**Which of the sheets that contain tungsten has the wanted electron affinity**

We are looking for an electron affinity of 3.08 eV, within 0.02 eV, among 8 sheets that contain tungsten. The electron affinity is calculated for one crystal at a time, with PBE0@PBE in GPAW. All crystal structures were first relaxed with rev-vdW-DF2, and the calculations were then done on those structures.

For each candidate, the band gap is known from earlier calculations and is shown in the table.

```
candidate          form  band gap (eV)
WMoTe2Se2  single layer          2.397
WMoS4          2 layers          2.530
WMoTe4     single layer          2.257
WS2            4 layers          2.301
WTe2           2 layers          2.068
WO2            2 layers          2.607
W2SeS3         4 layers          2.189
WSe2           2 layers          2.496
```

Among sheets that contain tungsten, a larger band gap has mostly gone with a larger electron affinity in earlier results, which tells us where to look.

As a first try we take WMoTe2Se2. The calculated electron affinity is 3.00 eV. Being below the target, the result points to a larger band gap. For WSe2 (band gap 2.496 eV), the calculation gave 3.10 eV. This crystal meets the target, and we have found it after two runs.